Selection of a crystal by substitution energy from germanium-doped crystals that contain arsenic

The target was a substitution energy of 1.282 eV, within 0.050 eV, among 13 germanium-doped crystals that contain arsenic. Calculations used PET-OMat-S in UPET 0.3.1, one candidate at a time.

Earlier calculations had already given the change in volume per atom for every candidate. These values are shown in the table.

| candidate | crystal structure | defect | change in volume (%) |
|---|---|---|---|
| In2SbAs | R3m | Ge-doped, cell of 28 atoms | -1.418 |
| Al2Ga2SbAs3 | Pmm2 | Ge-doped, cell of 32 atoms | -1.349 |
| Al5SbAs4 | R3m | Ge-doped, cell of 40 atoms | 0.327 |
| Na2Mg2SbAs | Pmma | Ge-doped, cell of 24 atoms | -2.034 |
| In7As4P3 | R3 | Ge-doped, cell of 28 atoms | 0.210 |
| Al3SbAsP | P3m1 | Ge-doped, +2.4% biaxial strain in the (0001) plane, cell of 24 atoms | -0.324 |
| Ga3SbAs2 | P3m1 | Ge-doped, cell of 24 atoms | -2.227 |
| Ta2AsP | Imm2 | Ge-doped, cell of 36 atoms | 0.693 |
| Al4GaAs5 | R3m | Ge-doped, cell of 30 atoms | 0.415 |
| AlIn2As3 | Imm2 | Ge-doped, cell of 30 atoms | 0.660 |
| LiFeAs | P4/nmm | Ge-doped, cell of 24 atoms | 0.110 |
| Sr2As | I4/mmm | Ge-doped, cell of 30 atoms | 0.481 |
| Sr4As2O | I4/mmm | Ge-doped, cell of 35 atoms | 0.748 |

The choice of candidates followed a trend seen in earlier results for germanium-doped crystals that contain arsenic: where the change in volume per atom was larger, the substitution energy was mostly higher as well.

For Ge-doped Ga3SbAs2, the first candidate, the result was 0.280 eV. The result lay below the target. The next candidate, Ge-doped Al3SbAsP, had a larger change in volume per atom (-0.324 %) and gave 0.623 eV. Too low. A larger change in volume per atom was sought, and Ge-doped Sr4As2O, at 0.748 %, gave 1.984 eV. A linear estimate from the last two results placed the target near a change in volume per atom of 0.195 %. The closest candidate left was Ge-doped In7As4P3, at 0.210 %, which gave 1.129 eV. A straight line through the last two results put the target at a change in volume per atom of about 0.306 %. Of the remaining candidates, Ge-doped Al5SbAs4 came nearest (0.327 %) and gave 1.249 eV. It matched 1.282 eV within the tolerance, which identified it as the crystal looked for. The search took five runs.